This section follows a search among 9 crystals that contain scandium for a Young's modulus of 37.6 GPa, within 7.0 GPa, in which the candidates are calculated one at a time with SevenNet-0 in SevenNet.

Earlier calculations provide the volume per atom for every candidate, as collected below.

```
candidate           volume per atom (Å³)
YScAl2In2N6 (P3m1)                11.622
ScAlBi2O6 (P-6m2)                 14.055
Sc2GaInN4 (P4/mmm)                11.567
Sc4Al2CuIr (R-3m)                 18.382
YScTe2 (R-3m)                     27.501
Sc3CdAg2Sn3 (Amm2)                22.356
La2ScAlO6 (R-3)                   12.312
Sc9In2SnB3 (P-3m1)                20.621
ScAlGa2O6 (R3)                    10.160
```

Earlier results for crystals that contain scandium show that those with a larger volume per atom mostly have a lower Young's modulus. This guides the choice among the candidates.

The search starts with YScAl2In2N6, and the result is 181.4 GPa. As the last result is too high, we move to Sc3CdAg2Sn3, whose volume per atom is larger at 22.356 Å³, and obtain 38.9 GPa. This is the crystal that was sought, and the search ends here.